One candidate at a time, the substitution energy is calculated with r2SCAN in VASP until one of 9 hydrogen-doped crystals gives 6.19 eV within 0.20 eV. Distance to the site's neighbours of each candidate, from earlier calculations:

| candidate | crystal structure | defect | mean distance to neighbours (Å) |
|---|---|---|---|
| GeO2 | Pbcn | H-doped, cell of 24 atoms | 1.9959 |
| TaNb2N3 | Cmcm | H-doped, cell of 24 atoms | 2.2047 |
| TiN | rock salt | H-doped, cell of 32 atoms | 2.1490 |
| GeSn3O8 | Immm | H-doped, cell of 24 atoms | 2.1607 |
| ZrN | rock salt | H-doped, cell of 32 atoms | 2.2815 |
| MgZn2O3 | P3m1 | H-doped, cell of 24 atoms | 2.0897 |
| SrSiO3 | P-1 | H-doped, cell of 30 atoms | 1.5046 |
| MgZnO2 | Pm | H-doped, cell of 32 atoms | 2.1009 |
| Li2O | antifluorite | H-doped, cell of 48 atoms | 2.0992 |

The choice of candidate relies on earlier results for hydrogen-doped crystals, in which a larger distance to the site's neighbours mostly came with a lower substitution energy. Starting with H-doped Li2O, the substitution energy comes out as 8.17 eV. Since the value is above the target, H-doped ZrN follows, with its larger distance to the site's neighbours of 2.2815 Å. It gives 2.96 eV. The last two results, joined by a straight line, place the target near a distance to the site's neighbours of 2.1685 Å. Of the remaining candidates, H-doped GeSn3O8 (2.1607 Å) is closest. Result 4.76 eV. A smaller distance to the site's neighbours should raise the result. Candidate H-doped MgZnO2 (2.1009 Å) gives 6.28 eV. This crystal is the one sought. Search complete.